# Screening of crystals of space group P3m1 for a target minimum direct gap

The aim of this search is to identify, among 14 crystals of space group P3m1, one whose minimum direct gap equals 1.47 eV to within 0.10 eV. Each candidate was calculated individually with VASP at the G0W0@PBE level. The structures employed here were taken from earlier relaxations performed with LDA. Known values of mean atomic mass for the candidates are collected in the table below.

```
candidate	mean atomic mass (u)
CaZrO3	35.9
MgZn2Se3	65.3
SiGe	50.4
GaInP2	61.6
Al4GaInN6	31.4
Sc2Al3GaN6	27.1
ScAlInN3	38.1
MgZn2S3	41.9
ScInN2	46.9
YGaN2	46.7
Sc2InN3	41.1
GaAl3N4	25.8
In3AsP2	80.2
MgZn2O3	33.8
```

For crystals of space group P3m1, earlier calculations indicate that the minimum direct gap is mostly smaller where the mean atomic mass is higher. This relation informed the order in which candidates were examined. For ScInN2, taken first, the result is 2.31 eV. As the result exceeds the target, we turned to GaInP2, whose mean atomic mass is higher (61.6 u). The calculated value is 1.48 eV. This is the crystal sought, identified after two runs.